Finding the biaxial strain in the (0001) plane that gives Al (P6_3/mmc) a chosen maximum zone-centre phonon frequency without LO shift

What biaxial strain in the (0001) plane brings the maximum zone-centre phonon frequency without LO shift of Al (P6_3/mmc) to 317.1 cm⁻¹? We accept anything within 0.5 cm⁻¹ and find it with MEAM calculations in LAMMPS. The list of possible settings is short: 0, +1, +2 and +3 %. Nothing outside that list can be run.

At 0 %, our first calculation comes out at 307.2 cm⁻¹. Starting at the edge of the available settings gave a value below what we want. Nothing lies past that edge, so the search can only continue inward, with +2 %. That run gives 313.7 cm⁻¹. A straight line through the two most recent points crosses the target at about +3.0 %. Running at the nearest setting, +3 %, gives 316.8 cm⁻¹. This is close enough to 317.1 cm⁻¹, and we can stop after three runs.